Among 12 crystals with the rock-salt structure, one with a bulk modulus of 92.6 GPa, within 10.0 GPa, is sought. Candidates are calculated one at a time with AM05 in Quantum ESPRESSO. For each candidate, the mean nearest-neighbour distance is known from earlier calculations:

| candidate | mean nearest-neighbour distance (Å) |
|---|---|
| HfN | 2.250 |
| VC | 2.056 |
| ScSb | 2.902 |
| SnSe | 2.977 |
| InN | 2.327 |
| ScN | 2.235 |
| TaN | 2.186 |
| ScSe | 2.699 |
| TaC | 2.219 |
| SnTe | 3.150 |
| ScS | 2.574 |
| ScAs | 2.707 |

Earlier results for crystals with the rock-salt structure show that those with a larger mean nearest-neighbour distance mostly have lower values of bulk modulus. This guides the choice.

First comes TaC, which gives 346.9 GPa. This is more than the target, which points toward a larger mean nearest-neighbour distance. SnSe, with 2.977 Å, gives 53.6 GPa. A straight line through the last two results puts the target at a mean nearest-neighbour distance of about 2.876 Å. Of the crystals left, ScSb comes nearest (2.902 Å), and it gives 71.7 GPa. The last two results, joined by a straight line, suggest a mean nearest-neighbour distance of about 2.815 Å. Among the rest, ScAs (2.707 Å) is nearest. It gives 92.0 GPa. That meets the target of 92.6 GPa, and the search stops after four runs.